## Searching crystals that contain carbon for a target density

Can one of 10 crystals that contain carbon reach a density of 5.564 g/cm³? A match within 0.200 g/cm³ counts. We test candidates one after another with LDA, run in CP2K. For each candidate, the table shows its known mean atomic mass.

```
candidate	structure	mean atomic mass (u)
Si3GeSnC3	P3m1	38.95
Si2C	C2/m	22.73
Mn2FeC6N6	P-31m	21.46
Si5GeC4	Cm	26.11
Si2GeSnPbC3	Pm	61.34
Zr2CN	R-3m	52.12
SiSn3C2	P3m1	68.04
Zr2PC	R-3m	56.36
GeSn6C5	P3m1	70.41
Zr6Al2CO	C2/m	62.93
```

Among crystals that contain carbon, a higher mean atomic mass mostly goes with a higher density, according to earlier results. The search uses this to pick the next candidate.

First up is Si5GeC4, with a density of 3.639 g/cm³.

That is too low. So the next crystal should have a higher mean atomic mass. We pick Zr2CN, with 52.12 u. It gives 7.198 g/cm³.

A straight line through the last two results puts the target at a mean atomic mass of about 40.18 u. Of the crystals left, Si3GeSnC3 comes closest, at 38.95 u. It gives 4.760 g/cm³.

So the search comes up empty. The wanted mean atomic mass should sit between 38.95 u and 52.12 u. That follows from the results so far and from the rule that guided the search. But none of the remaining candidates lies in that range. The closest was Si3GeSnC3, with 4.760 g/cm³.